10 crystals of space group Pmm2 are candidates. Target mean nearest-neighbour distance: 2.9144 Å, within 0.0200 Å. Each is calculated in turn with PBE in GPAW.

Candidates and their known mean atomic mass:

```
candidate  mean atomic mass (u)
AlIn3N4                   53.43
AuSn2BiO6                 73.94
HfTiPb2S6                 83.31
CrMoN2                    43.99
AlIn3As4                  83.89
Si5Ge8Sn3                 67.35
AlIn3P4                   61.92
Ti2Mo2CN3                 42.71
W2SiGe                   117.10
Au5PdSn2                 166.09
```

For crystals of space group Pmm2, earlier results link a higher mean atomic mass mostly to a larger mean nearest-neighbour distance, which guides the next choice.

First candidate: AlIn3N4, mean nearest-neighbour distance 2.0418 Å.

The result is too low, so Au5PdSn2 follows, its mean atomic mass higher at 166.09 u. Result 2.9204 Å.

This is the crystal sought, found after two runs.